A target formation energy among crystals of 5 elements

The goal is to find, among 9 crystals of 5 elements, one with a formation energy of -1.1961 eV/atom to within 0.1000 eV/atom. We compute the formation energy candidate by candidate, using PBE in GPAW 26.7.0.

Here is the volume per atom for every candidate, taken from earlier calculations:

```
candidate       structure  volume per atom (Å³)
NaLiHf4Cu2Se10       Amm2                24.205
LuYIr6B2C2          P-6m2                13.265
SrCaHfGeO6          F-43m                12.520
Al2In2SbAs2P           Pm                27.061
ZrHfSiGeO8            I-4                10.376
CrAgMoBiO8            I-4                13.472
CaFePbBiO6          F-43m                13.762
BaZr2TiPb2O9         P3m1                14.167
CaLaTlMoO6          F-43m                14.465
```

Here is what guides the choice: among crystals of 5 elements, a larger volume per atom mostly goes with a higher formation energy, going by earlier results.

The search opens with CaLaTlMoO6, with a formation energy of -2.2420 eV/atom.

Below the target. Next is NaLiHf4Cu2Se10, whose volume per atom is larger at 24.205 Å³, giving -1.1475 eV/atom.

So the search is over, since this crystal is the one being looked for.